Target: a volume per atom of 28.806 Å³ for GaAlSb2 (P3m1), within 0.020 Å³. Calculations with PBEsol in VASP 6.6.1 search over strain along [11-20] under uniaxial stress. Runs can be made at -1.5, -0.75, 0, +0.75 and +1.5 % and at no other settings.

A first calculation at 0 % yields 28.930 Å³. The current value is too high. As stretching a crystal usually gives it more volume, the search steps to −1.5 % and obtains 28.695 Å³. On a straight line through the last two points, the target lies at about −0.79 %. A run at the nearest setting, −0.75 %, gives 28.813 Å³. The result lies within tolerance, and the search is complete after three runs.